Crystals of space group P2/m: locating a target formation energy

Calculations with PBEsol in VASP, done one candidate at a time, are used to find which of 10 crystals of space group P2/m has a formation energy of -0.637 eV/atom within 0.070 eV/atom. The table lists the mean nearest-neighbour distance for each candidate, known from earlier calculations.

| candidate | mean nearest-neighbour distance (Å) |
|---|---|
| Si5Sn | 2.39 |
| Cd4SiSnO8 | 2.04 |
| Al3Cu3AgPt5 | 2.62 |
| HfRu2MoO8 | 1.97 |
| Li2ZrNiS4 | 2.37 |
| SnPbPBr | 2.91 |
| AlNiCu2 | 2.48 |
| TiCrN2 | 2.03 |
| ZrSiGe2O8 | 1.87 |
| ZrTa5C6 | 2.22 |

Within crystals of space group P2/m, earlier results link a larger mean nearest-neighbour distance to a higher formation energy in most cases, which guides the choice of candidates.

The search opens with ZrSiGe2O8, whose formation energy comes out as -2.381 eV/atom.

The value is below the target. A candidate with a larger mean nearest-neighbour distance, Al3Cu3AgPt5 at 2.62 Å, gives -0.612 eV/atom.

With this result, the crystal sought has been found, and the search stops after two runs.